Locating a wanted maximum zone-centre phonon frequency without LO shift among crystals of space group F-43m

The task is to find, among 8 crystals of space group F-43m, a crystal whose maximum zone-centre phonon frequency without LO shift lies within 4 cm⁻¹ of 423 cm⁻¹. Candidates are calculated one after the other with PET-OMAD-S in UPET 0.3.1. Values of the volume per atom for all candidates come from earlier calculations and are shown here.

```
candidate,volume per atom (Å³)
Li2CdPt,15.579
Li2ZnIr,12.909
HfTeS,26.613
LiPdRhBi,16.001
TiAl2Ru,14.261
GaIn4CuS8,20.865
Al2AsP,21.633
Na2LiPb,24.790
```

Since earlier results for crystals of space group F-43m show that those with a larger volume per atom mostly have a lower maximum zone-centre phonon frequency without LO shift, the volume per atom of each candidate offered a guide to where its maximum zone-centre phonon frequency without LO shift would lie. Na2LiPb is calculated first. Its maximum zone-centre phonon frequency without LO shift is 216 cm⁻¹. The result is too low. Turning to a smaller volume per atom, the next candidate is TiAl2Ru (14.261 Å³), which gives 356 cm⁻¹. This is below the target, and Li2ZnIr is chosen next for its smaller volume per atom of 12.909 Å³. It yields 425 cm⁻¹. This is the crystal sought, since its result meets the target of 423 cm⁻¹.